Looking for the biaxial strain in the (010) plane that gives WMoSi4 (P2) a density of 7.98 g/cm³ (within 0.02 g/cm³). Using PBEsol in VASP. The available settings are -1.6, -0.8, 0, +0.8 and +1.6 %. Nothing in between can be run.

Initial setting +0.8 %. Got 8.07 g/cm³. Value too high at this point. Stretching a crystal usually lowers its density, so we try +1.6 % next. The run gives 7.98 g/cm³. That is within the tolerance. We stop here.